Calculations with PBE in Quantum ESPRESSO, one candidate at a time, are to find which of 8 crystals of space group Pmm2 that contain ruthenium has a volume per atom of 14.800 Å³ within 0.070 Å³.

The mean atomic mass of each candidate is already known and is listed below.

```
candidate  mean atomic mass (u)
TaNbIrRu5                   121
IrRu3                       124
NiCuIrRu                    104
TiNi3Ru3W                    89
Co2NiRu                      69
TaNbCoRu5                   105
TaNbRhRu5                   110
TaNbPtRu5                   122
```

The choice is guided by earlier results for crystals of space group Pmm2 that contain ruthenium, in which the volume per atom is mostly larger where the mean atomic mass is higher.

The first candidate is TiNi3Ru3W, with a volume per atom of 13.150 Å³.

The result is too low, which points to a higher mean atomic mass. The next candidate is therefore TaNbIrRu5, with a mean atomic mass of 121 u, and it gives 14.801 Å³.

This crystal matches the target, and the search ends here.